**Data on Si (diamond): mean nearest-neighbour distance versus share of Si replaced by C**

This section follows a search for the share of Si replaced by C that brings the mean nearest-neighbour distance of Si (diamond) to 2.36 Å, with a tolerance of 0.04 Å, based on PBE runs in ABINIT. Runs are available at 0, 37.5, 50, 87.5 and 100 % and at no other settings, which means the setting in question can only be one of these.

The initial run is made at 100 % and gives 1.55 Å. With the first run placed at an extreme setting and its result too low, the remaining choices all lay on one side of it. The search therefore continued with 87.5 %, and the result there was 1.63 Å. Continuing in the same direction, the next run at 37.5 % gives 2.00 Å. The change went the right way but fell short, and a run further along, at 0 %, yields 2.37 Å. The result is within the tolerance of the target, which concludes the search.